## How the strain along [11-20] under uniaxial stress sets the volume per atom of MgCr4S8 (R3m)

Using VASP with PBE, we search for the strain along [11-20] under uniaxial stress at which the volume per atom of MgCr4S8 (R3m) comes to 18.352 Å³ within 0.020 Å³. The calculations are limited to a fixed set of settings, namely 0, +1.5, +3 and +4.5 %.

We start at 0 %, which gives 18.309 Å³.

It is well established that stretching a crystal usually gives it more volume. With the current value too low, the sensible next choice is +1.5 %, and it yields 18.412 Å³. The search ends without a setting that meets the tolerance. The target of 18.352 Å³ lies between the results for 0 % and +1.5 %, two neighbouring settings, but neither is close enough. The nearer of the two is 0 %, with 18.309 Å³, and a straight line between the two results reaches the target at about +0.6 %.